We looked for an effective electron mass of 0.319 mₑ, within 0.010 mₑ, among 17 crystals of space group P3m1. One candidate at a time was calculated with PBEsol in SIESTA. The band gap of each candidate is known from earlier calculations and is listed below.

```
candidate    band gap (eV)
Al2GaSb3             0.564
Mg2Zn2SeS3           1.927
CuAgBrCl             0.708
Zn2HgS3              0.509
MgZnCdSe3            1.119
Ba3SrTaNbO9          3.061
MgCdHgSe3            0.381
Cd5HgSeS5            0.625
Zn6TeSe4S            0.357
Zn3CdS4              1.566
ScAl2InN4            1.772
Ga6As5P              0.551
CaZnCdSe3            1.088
Cd8TeSe7             0.582
AlBSbAs              0.611
Al3As2P              1.304
Ga3InN4              0.684
```

Among crystals of space group P3m1, a larger band gap mostly goes with a larger effective electron mass, according to earlier results. We use this to guide the search. We started with Cd5HgSeS5, which gave 0.087 mₑ. The value was too low. The next candidate, Al3As2P, has a larger band gap of 1.304 eV, and it gave 0.313 mₑ. It is therefore the crystal that was looked for. The search required two runs.